We seek the biaxial strain in the (010) plane that brings the mean nearest-neighbour distance of Sc2Ti2O7 (C2/m) to 1.8906 Å. The tolerance is 0.0004 Å. Calculations use PET-OMat-S in UPET 0.3.1. Calculations are available only at -0.75, 0, +0.75 and +1.5 %.

At 0 %, the result is 1.8878 Å. Because stretching a crystal usually moves its atoms apart, a result that is too low points to +1.5 %. That setting gives 1.8934 Å. A straight line through the last two points meets the target near +0.75 %. We take +0.75 %, the nearest setting, which gives 1.8905 Å. It matches the target of 1.8906 Å within the tolerance. No further runs are needed.